So here's the problem: for HfTaSe4 (single layer), what biaxial strain in its plane gives a work function of 4.945 eV, to within 0.006 eV? We'll work it out with PBEsol+SOC calculations in GPAW 26.7.0. We took the structures as relaxed with PBE and then ran the calculations on them. Runs exist for -3, -1.5, 0, +1.5 and +3 %. Those are the only settings we can pick from.

The first run, at 0 %, gives 4.915 eV. That's under the target, and a single run doesn't show the direction. So we try -3 %, and that gives 4.846 eV. A straight line through the last two results hits the target at roughly +1.3 %. The nearest setting to that is +1.5 %, which gives 4.942 eV. This is close enough to the target of 4.945 eV, and we can stop.